Among 14 indium-doped crystals, we seek one whose substitution energy equals 0.905 eV within 0.100 eV, evaluating the candidates one after another with PET-OMat-S in UPET 0.3.1. Earlier calculations provide the distance to the site's neighbours for every candidate, as summarised below.

| candidate | crystal structure | defect | mean distance to neighbours (Å) |
|---|---|---|---|
| Zn2Cd2SeS3 | R3m | In-doped, cell of 32 atoms | 2.5200 |
| Sc4GaPt3 | R-3m | In-doped, cell of 32 atoms | 3.0856 |
| SnSb2Te4 | – | In-doped, sheet, cell of 28 atoms | 3.1435 |
| SrZn2P2 | P-3m1 | In-doped, cell of 30 atoms | 2.5877 |
| Cd5Te4S | R3m | In-doped, cell of 30 atoms | 2.8598 |
| Ga2CdGeN4 | I-4 | In-doped, +1.5% biaxial strain in the (001) plane, cell of 32 atoms | 2.1658 |
| Zn3CdO4 | Cm | In-doped, cell of 32 atoms | 2.1160 |
| MgSnO3 | R-3 | In-doped, cell of 40 atoms | 2.2097 |
| Al2NiAgRu | I4mm | In-doped, cell of 25 atoms | 2.9185 |
| NbCrMo2N4 | P-6m2 | In-doped, cell of 32 atoms | 2.2992 |
| Si3Ge3N8 | P-6 | In-doped, cell of 28 atoms | 2.0526 |
| Cu2ZnSnSe4 | I-42m | In-doped, cell of 32 atoms | 2.6256 |
| Ge3N4 | P31c | In-doped, cell of 28 atoms | 2.0739 |
| HfGeSn2O8 | Immm | In-doped, cell of 24 atoms | 2.1595 |

The choice of candidates was guided by earlier results for indium-doped crystals, in which a larger distance to the site's neighbours mostly came with a lower substitution energy.

We begin with In-doped Cd5Te4S, which gives 0.469 eV. To raise the result, we choose a crystal with a smaller distance to the site's neighbours, In-doped Cu2ZnSnSe4 at 2.6256 Å, which gives -0.403 eV. Against the rule of thumb, the step to In-doped Cu2ZnSnSe4 moved the result away from the target. The distance to the site's neighbours is therefore not all that matters, and we carry on. Since the result lies below the target, we turn to a crystal with a smaller distance to the site's neighbours, namely In-doped MgSnO3 (2.2097 Å), which yields 1.599 eV. A straight line through the last two results puts the target at a distance to the site's neighbours of about 2.3539 Å. Of the remaining candidates, In-doped NbCrMo2N4 comes closest (2.2992 Å), and it gives 3.459 eV. The result for In-doped NbCrMo2N4 moved away from the target, against the rule of thumb, so the distance to the site's neighbours is not all that counts. The search continues. With the result too high, the search moves to In-doped SrZn2P2, whose distance to the site's neighbours of 2.5877 Å is larger, and obtains 0.965 eV. Its value matches the target of 0.905 eV within the tolerance, so this crystal is the one the search was looking for.